### Which thickness of a film with (11-20) faces gives CoPdO2 (R-3m) the wanted mean nearest-neighbour distance

Finding the thickness of a film with (11-20) faces at which the mean nearest-neighbour distance of CoPdO2 (R-3m) is 1.927 Å, within 0.001 Å, took several MACE-MPA-0 calculations in MACE, which I describe below. I should add that I can only run the calculations at 4.3, 5.7, 7.2 and 8.6 Å and at nothing in between.

The first setting was 5.7 Å, with a result of 1.915 Å. This was below the target, but with only one run I could not tell which direction to take, so I tried 8.6 Å next and got 1.927 Å. Since this lies within the tolerance, the search was complete after two runs.